The aim was a density of 6.79 g/cm³ for BiSeCl (Pnma), to within 0.07 g/cm³, by adjusting the pressure. The calculations used PBE in the unnamed plane-wave code. Runs are possible at 0, 1.5, 4.5 and 6 GPa and at no other settings.

At 1.5 GPa, the calculation gives 5.80 g/cm³. At this point the result is too low. It is known that pressure raises the density, so the search moves to 6 GPa. This gives 7.01 g/cm³. Linearly, the target would be reached at about 5.2 GPa. The nearest setting available is 4.5 GPa, and it yields 6.83 g/cm³. The target is met at 4.5 GPa, where the calculation gives 6.83 g/cm³. In total, three runs were made.